Among 15 crystals of space group P2/m that contain nitrogen, one was sought whose minimum direct gap came to 1.9 eV, to within 0.1 eV. The candidates were calculated one by one with PBEsol, using Quantum ESPRESSO 7.5. The mean nearest-neighbour distance of each candidate was known from earlier calculations and is listed in the following table.

```json
[
  {"candidate": "Y4Sc3GaN8", "mean nearest-neighbour distance (Å)": 2.274},
  {"candidate": "Y2AlInN4", "mean nearest-neighbour distance (Å)": 2.250},
  {"candidate": "ScAl2InN4", "mean nearest-neighbour distance (Å)": 2.107},
  {"candidate": "YSc2InN4", "mean nearest-neighbour distance (Å)": 2.272},
  {"candidate": "Y4Sc3InN8", "mean nearest-neighbour distance (Å)": 2.309},
  {"candidate": "Sc2AlInN4", "mean nearest-neighbour distance (Å)": 2.176},
  {"candidate": "YSc2GaN4", "mean nearest-neighbour distance (Å)": 2.213},
  {"candidate": "Sc5GaN6", "mean nearest-neighbour distance (Å)": 2.197},
  {"candidate": "Y3Sc2InN6", "mean nearest-neighbour distance (Å)": 2.318},
  {"candidate": "ScGa2InN4", "mean nearest-neighbour distance (Å)": 2.152},
  {"candidate": "Y2ScInN4", "mean nearest-neighbour distance (Å)": 2.328},
  {"candidate": "Y6ScGaN8", "mean nearest-neighbour distance (Å)": 2.336},
  {"candidate": "Sc5InN6", "mean nearest-neighbour distance (Å)": 2.224},
  {"candidate": "Y6ScInN8", "mean nearest-neighbour distance (Å)": 2.371},
  {"candidate": "YAl5N6", "mean nearest-neighbour distance (Å)": 2.038}
]
```

For crystals of space group P2/m that contain nitrogen, earlier work had found that the minimum direct gap tended to be smaller when the mean nearest-neighbour distance was larger. This served as a guide in choosing candidates.

The search began with ScGa2InN4, which gave 1.0 eV. The value lay below the target. The next candidate therefore had a smaller mean nearest-neighbour distance: YAl5N6, with 2.038 Å, which gave 1.8 eV. This crystal was therefore the one sought, and the search ended after two runs.